### Adjusting thickness of a hydrogen-capped film with (11-20) faces to reach a target ionisation energy in SiGe3 (R3m)

Target for this search: an ionisation energy of 4.416 eV for SiGe3 (R3m), within 0.010 eV, set by choosing the thickness of a hydrogen-capped film with (11-20) faces. The runs are done with PBE in VASP. At present, the calculations can be carried out at 6, 8, 10 and 12 Å only.

The search begins at 10 Å, which gives 4.455 eV. Since the value is too high and a single run gives no direction, 8 Å is tried next, with a result of 4.530 eV.

Since the value moved the wrong way, 12 Å is tried next, with a result of 4.410 eV. Being within the tolerance, this result concludes the search.